This search covers 14 crystals of space group Cm. The target mean nearest-neighbour distance is 2.182 Å, within 0.030 Å. Candidates are calculated one after the other with PBE in the unnamed code.

Each candidate's mean atomic mass is already available:

| candidate | mean atomic mass (u) |
|---|---|
| AlIn3P2N2 | 58 |
| TaNb3Sb2As2 | 107 |
| NiSnBi2O6 | 69 |
| K4Na2Al2AsP3 | 35 |
| Si8GeSn2C5 | 37 |
| In2Te2S | 103 |
| Sn5SbAs6 | 97 |
| Si5Sn2C | 49 |
| Zn3CdTe2SeS | 84 |
| Ti3NbSi8 | 38 |
| AlGa3Sb4 | 90 |
| K2Na2H4SeS3 | 25 |
| Al2In6SbN7 | 60 |
| Ga3InSb4 | 101 |

Earlier data on crystals of space group Cm: mean atomic mass and mean nearest-neighbour distance mostly rise together. So a higher mean atomic mass points to a larger mean nearest-neighbour distance. This guides the selection.

1. The search starts with AlGa3Sb4. Result: 2.691 Å.
2. This is too high. The next choice is Si5Sn2C, whose mean atomic mass is lower, at 49 u. It gives 2.204 Å.

It meets the target of 2.182 Å within the tolerance. The search stops after two runs.